# Finding the biaxial strain in the (001) plane that gives Ti3WSi2Ge2 (Pm) a target density

Using UPET with PET-OMat-S, we search for the biaxial strain in the (001) plane at which Ti3WSi2Ge2 (Pm) has a density of 7.369 g/cm³, to within 0.030 g/cm³. Runs can be done at -3.6, -2.4, -1.2 and 0 %, but not at any setting in between or beyond.

The first run, at 0 %, gives 7.069 g/cm³. The value we have is too low, and we know that stretching a crystal usually lowers its density. That points us to -2.4 %. This run gives 7.311 g/cm³. The direction was right, but the step fell short. Continuing to -3.6 % gives 7.467 g/cm³. No setting hits the target. The target of 7.369 g/cm³ lies between the results for -3.6 % and -2.4 %, which are neighbouring settings, but neither is close enough. The nearest is -2.4 % with 7.311 g/cm³. A straight line between the two results reaches the target at about -2.8 %.

For reference, here are all the runs in the order they were carried out.

| strain (%) | density (g/cm³) |
|---|---|
| 0 | 7.069 |
| -2.4 | 7.311 |
| -3.6 | 7.467 |